Among 9 crystals of space group P3m1, one was sought with a maximum zone-centre phonon frequency without LO shift of 146.9 cm⁻¹, within 9.0 cm⁻¹. The rev-vdW-DF2 calculations, run in CP2K 2026.2, took one candidate at a time. The bulk modulus of the candidates had been calculated before, and the values appear in the table below.

| candidate | bulk modulus (GPa) |
|---|---|
| K2Pb2SbP | 21 |
| Ag2PbPI | 39 |
| InBSbN | 83 |
| MoSeS | 49 |
| TaPtSnS6 | 47 |
| Zr2Se3S | 36 |
| Mo4Te5SeS2 | 45 |
| Ag2PbSbI | 32 |
| Ag2PbBiI | 30 |

This rule held for crystals of space group P3m1 in earlier results: those with a higher bulk modulus mostly had a higher maximum zone-centre phonon frequency without LO shift. It shaped the order of the search.

1. The first candidate was Ag2PbPI, with a maximum zone-centre phonon frequency without LO shift of 269.6 cm⁻¹.
2. The value was too high, pointing to a lower bulk modulus. The next candidate, Ag2PbBiI with 30 GPa, gave 123.1 cm⁻¹.
3. The last two points, on a straight line, placed the target at a bulk modulus of about 31 GPa. Among those left, Ag2PbSbI with 32 GPa came closest. Its result was 151.9 cm⁻¹.

This crystal met the target, and the search ended there.